Calculations with r2SCAN in the unnamed plane-wave code are used, one candidate at a time, to find which of 9 crystals of three elements has a minimum optical phonon frequency of 32 cm⁻¹ to within 5 cm⁻¹.

Earlier calculations give the bulk modulus of each candidate, as listed below.

| candidate | bulk modulus (GPa) |
|---|---|
| ThRu2Ge2 (I4/mmm) | 162.92 |
| ZnGeN2 (R3m) | 166.95 |
| GaAlN2 (P4/mmm) | 261.31 |
| AlCu2Ru (P-3m1) | 179.00 |
| Zr2CN (P4/mmm) | 248.50 |
| TiTaAl2 (P4/mmm) | 142.88 |
| In2CdO4 (spinel) | 147.62 |
| CuAgPt (half-Heusler) | 136.37 |
| NbVO4 (Pmn2_1) | 98.24 |

As earlier results for crystals of three elements show, those with a higher bulk modulus tend to have a higher minimum optical phonon frequency, which serves as a guide in choosing candidates. For TiTaAl2, the first candidate, the minimum optical phonon frequency comes out as 138 cm⁻¹. The result is too high, so the next candidate should have a lower bulk modulus: NbVO4, at 98.24 GPa, which gives 34 cm⁻¹. With this result inside the tolerance, the search among crystals ends after two runs.